To find which of 9 crystals of space group P2 that contain oxygen has a density of 4.327 g/cm³ within 0.090 g/cm³, calculations with PET-OMat-S in UPET 0.3.1 were carried out candidate by candidate.

The following table gives the known mean atomic mass of every candidate.

| candidate | mean atomic mass (u) |
|---|---|
| Na6WPbO8 | 41.06 |
| Hf2TiSiO8 | 46.74 |
| Na6WSnO8 | 35.53 |
| HfV2MoO8 | 42.03 |
| Na6WGeO8 | 32.65 |
| GeSn3O8 | 46.40 |
| ScTa2AlO8 | 46.82 |
| ZrSn3O8 | 47.95 |
| Na6WSiO8 | 29.87 |

For crystals of space group P2 that contain oxygen, earlier results indicate that the density is mostly higher where the mean atomic mass is higher. This was taken into account when the candidates were chosen. First, Na6WSnO8 was calculated, yielding a density of 4.606 g/cm³. As the value exceeded the target, Na6WGeO8, whose mean atomic mass is lower at 32.65 u, was calculated next and gave 4.383 g/cm³. With this, the sought crystal was found after two runs in total.